Finding the pressure that gives Co2Pt3Si10 (I4/mmm) the lattice parameter a I want

The question is at which pressure the lattice parameter a of Co2Pt3Si10 (I4/mmm) reaches 3.821 Å, within 0.003 Å, and PET-MAD-S 1.6 calculations in UPET 0.3.1 are used to find it. Runs are only possible at 0, 1.5, 3, 4.5 and 6 GPa, so the answer has to come from one of those settings.

Starting at 1.5 GPa, the calculation yields 3.862 Å. The value so far is too high, and since pressure usually shortens the lattice parameters, the next setting to try is 3 GPa, which gives 3.848 Å. A linear estimate from the last two results points to roughly 5.9 GPa. Running at 6 GPa, the nearest setting to that, gives 3.822 Å. That meets the target within the tolerance, so we can stop here.

To keep track of everything, I have put all the runs in one table, in the order they were done.

| pressure (GPa) | a (Å) |
|---|---|
| 1.5 | 3.862 |
| 3 | 3.848 |
| 6 | 3.822 |